Which of the crystals of space group Imm2 has the required density

Among 10 crystals of space group Imm2, which has a density of 4.63 g/cm³, within 0.20 g/cm³? We calculate the density for one candidate after another with GFN1-xTB in tblite 0.8.0. Known values of the mean atomic mass for the candidates are as follows.

| candidate | mean atomic mass (u) |
|---|---|
| Ge7Sn3 | 86 |
| AlGa4As4P | 64 |
| TaMo3Se8 | 92 |
| W3MoSe2S6 | 83 |
| Al5As2P3 | 38 |
| B3SbN4 | 26 |
| GeSn | 96 |
| ZrW3Se2S6 | 83 |
| Al2Ga3As5 | 64 |
| B5P3N2 | 17 |

For crystals of space group Imm2, earlier results indicate that the density is mostly higher where the mean atomic mass is higher. The choice of candidates follows this trend.

1. The first run concerns B3SbN4 and gives 3.26 g/cm³.
2. The result is below target, so a higher mean atomic mass is called for. AlGa4As4P has 64 u and comes out at 4.55 g/cm³.

The search therefore ends with this crystal.